### The band gap of crystals that contain nitrogen and the choice of a suitable crystal

Among 11 crystals that contain nitrogen, one is sought whose band gap equals 6.245 eV within 0.200 eV. The candidates are calculated one after the other with HISS in the unnamed plane-wave code.

Already known for all candidates is the mean atomic mass, listed in the table below.

| candidate | structure | mean atomic mass (u) |
|---|---|---|
| La2TaN3O | Immm | 73.8 |
| ZrN | rock salt | 52.6 |
| GaN | wurtzite | 41.9 |
| B2AsN | P-4m2 | 27.6 |
| In3BN4 | P-43m | 51.4 |
| Y2C3N6 | C2/m | 27.1 |
| AlN | P4_2/mnm | 20.5 |
| ScN | P4_2/mnm | 29.5 |
| Nb5C2N3 | P-6m2 | 53.1 |
| Ti2VMoN2 | Imm2 | 45.1 |
| MnN | zinc blende | 34.5 |

The choice is guided by earlier results for crystals that contain nitrogen: where the mean atomic mass is higher, the band gap mostly takes a smaller value.

1. Starting with Nb5C2N3, the calculated band gap is 0.000 eV.
2. The result lies below the target. The next choice is therefore Y2C3N6, whose mean atomic mass of 27.1 u is lower. Its result is 4.149 eV.
3. As the value falls short of the target, the next candidate should have a lower mean atomic mass. This is AlN, at 20.5 u, which gives 6.230 eV.

The search is thus complete: this crystal meets the requirement within the tolerance.